Among 14 crystals of four elements, one with a minimum direct gap of 0.8 eV is sought. The tolerance is 0.1 eV. Candidates are calculated one after the other with SCAN in VASP.

Each candidate already has a calculated formation energy. The values are as follows.

\begin{tabular}{lr}
\hline
candidate & formation energy (eV/atom) \\
\hline
AlGaInAs3 (Imm2) & -0.4174 \\
SrAlSiH (P3m1) & -0.5259 \\
CaNbAsO6 (P312) & -2.4517 \\
ScTaSn2O6 (Fm-3m) & -2.4334 \\
SiGePbO6 (P2) & -1.7029 \\
GaBPN (P3m1) & -0.5062 \\
BaHf2PbO6 (Pmm2) & -3.3057 \\
InB2PN2 (P3m1) & -0.1753 \\
BaZrSeO2 (P4/mmm) & -2.7950 \\
SrCaTi2O6 (Fm-3m) & -3.5081 \\
Al3GaIn4N8 (Cm) & -0.6742 \\
Mg4SiPbO8 (F-43m) & -2.5895 \\
SrNbAsO6 (P312) & -2.4651 \\
Sr2HfTiO6 (P4/mmm) & -3.6153 \\
\hline
\end{tabular}

Among crystals of four elements, a higher formation energy mostly goes with a smaller minimum direct gap. Earlier results show this. The choice of candidate follows from it.

The search starts with SrCaTi2O6. The result is 2.3 eV. The result is too high. Next comes ScTaSn2O6, with a higher formation energy of -2.4334 eV/atom. Its value is 2.2 eV. The result is above the target. So a crystal with a higher formation energy comes next: Al3GaIn4N8, at -0.6742 eV/atom. It yields 1.1 eV. Linear estimate: the target lies at a formation energy of about -0.1944 eV/atom. Among those left, InB2PN2 is closest, with -0.1753 eV/atom. It gives 0.6 eV. A linear estimate from the last two results points to a formation energy near -0.3749 eV/atom. The closest candidate left is AlGaInAs3, with -0.4174 eV/atom. Its result is 0.8 eV. It matches the target of 0.8 eV. The search stops after five runs.